## Which of the crystals that contain carbon has the wanted mean nearest-neighbour distance

The task is to find, among 15 crystals that contain carbon, one with a mean nearest-neighbour distance of 2.221 Å, to within 0.020 Å. Each candidate is calculated separately with r2SCAN in the unnamed code. For all candidates the mean atomic mass is known beforehand. The table below gives it.

| candidate | structure | mean atomic mass (u) |
|---|---|---|
| TaC2 | P6/mmm | 68 |
| Hf2Ti2NbC5 | Imm2 | 61 |
| Ti3CN2 | Immm | 31 |
| NiCO3 | R-3c | 24 |
| YGaCO | P6_3mc | 47 |
| ZrAlWC | P-6m2 | 79 |
| Si2C | C2/m | 23 |
| TaSi7C8 | R3m | 30 |
| Ta3C2 | P6_3/mmc | 113 |
| ZrHf2C2N | Imm2 | 81 |
| Si4Ge4SnC | Imm2 | 53 |
| ScAl3C3 | P6_3/mmc | 23 |
| NbWC | Pmn2_1 | 96 |
| HfTaCN | R3m | 96 |
| TiMo3C2N2 | P-3m1 | 48 |

Earlier data on crystals that contain carbon show a tendency that helps here. Those with a higher mean atomic mass mostly also have a larger mean nearest-neighbour distance, and the next candidate is chosen accordingly. We begin with ZrAlWC. Its mean nearest-neighbour distance comes out as 2.358 Å. The value is too high. A lower mean atomic mass should help, so Hf2Ti2NbC5 (61 u) is next. Its result is 2.231 Å. That is within the tolerance of the target, and this crystal is the one we wanted.